The biaxial strain in the (001) plane is sought at which the maximum zone-centre phonon frequency without LO shift of ZrGeO4 (I4_1/a) reaches 816.67 cm⁻¹, within 2.00 cm⁻¹. This is answered by calculations with r2SCAN in the unnamed plane-wave code. No settings other than -1.5, -0.75, 0, +0.75 and +1.5 % can be used for the runs.

At +0.75 %, a first value of 782.20 cm⁻¹ is obtained. This is too low. From one run, the direction is not known. So a second run is made at +1.5 %. It gives 770.57 cm⁻¹. By a linear estimate, about -1.47 % is needed. This is rounded to -1.5 %. There, 817.78 cm⁻¹ is obtained. With this, the tolerance is met after three runs. No further runs are made.